### Finding the biaxial strain in the (110) plane that gives CaLi2ZrAs4 (P4mm) the wanted density

At which biaxial strain in the (110) plane does the density of CaLi2ZrAs4 (P4mm) reach 5.02 g/cm³, within 0.01 g/cm³? We answered this with calculations using PBEsol in VASP. The available runs are restricted to -0.75, 0, +0.75 and +1.5 %, and intermediate settings were not computed.

At 0 %, the starting point, the result is 4.97 g/cm³. So far the result is too low. Because stretching a crystal usually lowers its density, the search continued with -0.75 % and obtained 5.02 g/cm³. This lies within the tolerance around the target of 5.02 g/cm³, so the search ends after two runs.